This search looks for the biaxial strain in the (001) plane that gives TiAg (P4/nmm) a volume per atom of 16.399 Å³, with a tolerance of 0.020 Å³. All runs use PET-OMAD-S in UPET. Runs are available only at -0.75, 0, +0.75 and +1.5 %.

The run at 0 % comes first and gives 16.512 Å³.

It is known that stretching a crystal usually gives it more volume. The value so far being too high, −0.75 % was chosen next and gave 16.393 Å³.

The target of 16.399 Å³ is met within the tolerance, and the search is complete.